Using FLEUR and PBE, we look for the biaxial strain in the (0001) plane at which the calculated Fermi velocity of Gd2PSe (R-3m) equals 3.86 ×10⁵ m/s, allowing a deviation of 0.01 ×10⁵ m/s. The crystal structures used here had been relaxed beforehand with PBEsol. You are limited to the settings 0, +0.5, +1 and +1.5 %, and no runs can be made at values in between.

Our first run is at 0 %, and it comes out at 4.13 ×10⁵ m/s. Since the first run already sat at an end of the range and came out too high, the search can only move the other way. +1 % gives 3.96 ×10⁵ m/s.

A straight line through the last two runs reaches the target at about +1.59 %. The nearest available setting is +1.5 %, and it gives 3.86 ×10⁵ m/s. Since the value now falls within the tolerance, no further runs are needed, and the search finishes after three runs.